At what biaxial strain in the (10-10) plane does the in-plane stress of Ag5Ge2 (R-3m) reach -0.298 GPa, within 0.070 GPa? Calculations with PBEsol in VASP 6.6.1 are used to answer this. Calculations are available only at -1, -0.5, +0.5 and +1 %.

At +1 %, the first run yields 0.773 GPa. It is known that more stretching needs more tensile stress. With the value so far too high, the search moves to -0.5 %, which yields -0.308 GPa. With this result inside the tolerance, the search is complete after two runs. An exact value of -0.298 GPa corresponds, by interpolation between the runs, to about -0.486 %.